The formation energy we want: a search through crystals that contain tungsten

Among 9 crystals that contain tungsten, I look for one with a formation energy of −1.60 eV/atom, within 0.06 eV/atom, calculating one candidate at a time with PBEsol in the unnamed code. Earlier calculations give the mean nearest-neighbour distance for each candidate, listed below.

| candidate | structure | mean nearest-neighbour distance (Å) |
|---|---|---|
| TaW5Mo2 | I4/mmm | 2.7374 |
| WSi2 | I4/mmm | 2.5942 |
| HfTi2WSi4 | Pm | 2.4799 |
| CrWMoTeO12 | P4 | 1.8113 |
| TaWN2 | Imm2 | 2.1860 |
| Ti3Cu2W | P4/mmm | 2.6487 |
| TiTaW2 | P2/m | 2.7337 |
| WTeO6 | Pmma | 1.8935 |
| Ti2InW | P4/mmm | 2.7576 |

The choice follows a trend from earlier results for crystals that contain tungsten: a larger mean nearest-neighbour distance mostly comes with a higher formation energy.

For TaWN2, the first candidate, the formation energy comes out at −0.83 eV/atom.

Too high, so I move to a smaller mean nearest-neighbour distance. CrWMoTeO12 has 1.8113 Å and comes out at −1.57 eV/atom.

This meets the target −1.60 eV/atom within the tolerance, and the search ends with this crystal.